Going through crystals of two elements to match a minimum direct gap

Let's search 11 crystals of two elements for one whose minimum direct gap comes to 1.30 eV, within 0.20 eV, calculating one candidate at a time with r2SCAN in GPAW 26.7.0. For the structures, we used ones already relaxed with PBEsol, a separate method from the one used here. Each candidate comes with a known mean atomic mass:

| candidate | mean atomic mass (u) |
|---|---|
| BaCl2 (fluorite) | 69 |
| SnO2 (P6_222) | 50 |
| FeS2 (Pa-3) | 40 |
| Na2Te3 (Cmce) | 86 |
| SiO2 (P4_2/mnm) | 20 |
| ZnS (P4_2/mnm) | 49 |
| NiF2 (rutile) | 32 |
| InCl (Cmcm) | 75 |
| CO2 (P4_12_12) | 15 |
| SiO2 (Cc) | 20 |
| CuCl (zinc blende) | 49 |

Here is what guides the choice: among crystals of two elements, a higher mean atomic mass mostly goes with a smaller minimum direct gap, going by earlier results.

We start with ZnS, whose minimum direct gap comes out as 2.93 eV. That is too high, so a crystal with a higher mean atomic mass comes next: BaCl2, with a mean atomic mass of 69 u. It gives 6.06 eV. That didn't go as expected. With BaCl2 we landed further from the target, so clearly the mean atomic mass isn't all that matters. With the result above the target, we try Na2Te3, whose mean atomic mass of 86 u is higher. Its result is 0.86 eV. This undershoots. The search turns to InCl, whose mean atomic mass is lower at 75 u. The result is 1.27 eV. That matches 1.30 eV, so the search ends here after four runs.